## Which thickness of a film with (010) faces gives FeNiPd (Imm2) the wanted density of states near the Fermi level

Search log for FeNiPd (Imm2): which thickness of a film with (010) faces gives a density of states near the Fermi level of 1.053 states/eV per atom, with a tolerance of 0.010 states/eV per atom? Each point is a PBEsol calculation in Quantum ESPRESSO 7.5. Only 3.5, 5.3, 7 and 8.8 Å are available as settings for the runs.

At 7 Å, the first calculation returns 1.145 states/eV per atom.

That is too high, and one run does not show which way to move, so a second run goes at 8.8 Å. It gives 1.050 states/eV per atom.

Close enough to 1.053 states/eV per atom. Done after two runs.